# Solving for biaxial strain in the (001) plane at a prescribed in-plane stress of Al4CuRu (P4/nmm)

Question: at which biaxial strain in the (001) plane does the in-plane stress of Al4CuRu (P4/nmm) reach 3.25 GPa, within 0.30 GPa? Answered by calculations with PBE in the unnamed code. Given: calculations can be carried out at -2, -1, +1 and +2 % and at no intermediate or further setting.

Starting at +1 %: 1.62 GPa. Result so far: too low. Known relation: more stretching needs more tensile stress. Next setting accordingly: +2 %. Value: 3.29 GPa. This is within the tolerance, and the search ends.